### Finding the biaxial strain in the (001) plane that gives Sc3AlN4 (C2/m) the wanted density

For Sc3AlN4 (C2/m), we look for the biaxial strain in the (001) plane at which the density comes to 4.349 g/cm³, allowing 0.007 g/cm³ either way. We use r2SCAN in the unnamed plane-wave code for each calculation. For this question, the runs are limited to -2.4, -1.6, -0.8 and 0 %. Other settings cannot be computed here.

The calculation at -0.8 % comes first and gives 4.296 g/cm³. The value so far is too low. Since stretching a crystal usually lowers its density, the next run uses -1.6 %, and it gives 4.344 g/cm³. We have hit the target of 4.349 g/cm³ closely enough, so no more runs are needed. In total the search took two runs.